Searching among crystals of four elements for a given effective electron mass

This search runs through 13 crystals of four elements to find an effective electron mass of 0.08 mₑ, allowing 0.02 mₑ. Calculations with PBE+D4 in VASP 6.6.1 are done for one crystal at a time. All structures had been relaxed with PBEsol before these calculations. The table lists the band gap of each candidate, taken from earlier calculations.

| candidate | band gap (eV) |
|---|---|
| Na2HIO (Pnma) | 3.4 |
| CaMgSi2O6 (R-3) | 5.3 |
| MgZnCd2O4 (Pm) | 0.6 |
| MgAlInO4 (R3m) | 2.7 |
| AlIn5AsP5 (P3m1) | 0.5 |
| MgAl4HgO8 (F-43m) | 2.5 |
| Ag6HS2Cl (C2) | 1.0 |
| MgZnAl4O8 (F-43m) | 4.5 |
| Na6HS2Cl (C2) | 2.7 |
| LaAl2BiO6 (R32) | 2.8 |
| MgZn4Te2Se3 (R3m) | 0.8 |
| Li6HS2Cl (C2) | 3.3 |
| MgCd4Te2Se3 (R3m) | 0.4 |

In earlier results for crystals of four elements, the band gap and the effective electron mass mostly rise together: a larger band gap comes with a larger effective electron mass. The search uses this.

1. The search starts with MgZn4Te2Se3, which gives 0.12 mₑ.
2. A value above the target calls for a smaller band gap. The choice is MgCd4Te2Se3, whose band gap is 0.4 eV, and its result is 0.08 mₑ.

This is the crystal sought. The search ends after two runs.